### Which of the crystals of two elements has the mean nearest-neighbour distance I was after

Which of 8 crystals of two elements has a mean nearest-neighbour distance of 3.86 Å, within 0.02 Å? I worked through them one at a time with PET-MAD-S 1.6 calculations in UPET.

For each candidate I already had the mean atomic mass, shown in this table.

| candidate | structure | mean atomic mass (u) |
|---|---|---|
| Ti3Au | Pm-3n | 85.1 |
| TlCl | Cmcm | 119.9 |
| Cs2Te | antifluorite | 131.1 |
| Ag3Sn | P6_3/mmc | 110.6 |
| Si7Ge3 | R3m | 41.4 |
| Si2Sn | Pm | 58.3 |
| MoP | I4_1md | 63.5 |
| GeSn | wurtzite | 95.7 |

In earlier results for crystals of two elements, the ones with a higher mean atomic mass mostly had a larger mean nearest-neighbour distance, which is what I used here.

The first candidate is Si2Sn, and its mean nearest-neighbour distance comes out as 2.44 Å. That is too low. The next candidate has a higher mean atomic mass. It is Cs2Te, at 131.1 u, and it gives 3.87 Å. This crystal is the one I was searching for.